We want the pressure at which In2AsP (P-4m2) has a band gap of 0.656 eV, give or take 0.020 eV. To find it we run HSE06 calculations with PySCF. Before any of this, the structures had been relaxed with a different method, PBE. Keep in mind, though, that runs are possible at 0, 1, 2 and 4 GPa and nowhere in between.

Our opening run at 0 GPa yields 0.426 eV. An extreme setting was tried first, and its value is too low. The search therefore moves to the remaining side, starting with 2 GPa, which yields 0.647 eV. That is within the tolerance of the target, so the search stops here.